Our target is a lattice parameter a of 4.04 Å for CuSn (NiAs type), within 0.01 Å, and the setting to vary is the pressure. Each run is a PBEsol calculation in GPAW. The choice is limited, as the calculations can be carried out only at 0, 3, 6 and 9 GPa.

Starting at 0 GPa, we obtain 4.11 Å. At this point the value is too high. It is well established that pressure usually shortens the lattice parameters, so 6 GPa is the sensible next step. It gives 4.04 Å. The result is within the tolerance, so the search finishes after two runs.